To find the pressure at which ZnO (rock salt) had an entropy at 298 K of 22.8 J/(K·mol of atoms), within 0.1 J/(K·mol of atoms), a series of PBEsol calculations was run in Quantum ESPRESSO. Only the settings 0, 3, 6 and 12 GPa were available for the runs.

Starting at 3 GPa, the first result was 23.5 J/(K·mol of atoms). The value was too high. Since one run alone did not show which way to go, a second run followed at 0 GPa, giving 24.1 J/(K·mol of atoms). A straight line through the last two runs reached the target at about 6.5 GPa. The nearest available setting was 6 GPa, which gave 22.8 J/(K·mol of atoms). That value was close enough to 22.8 J/(K·mol of atoms), and no further runs were made. In total the search took three runs.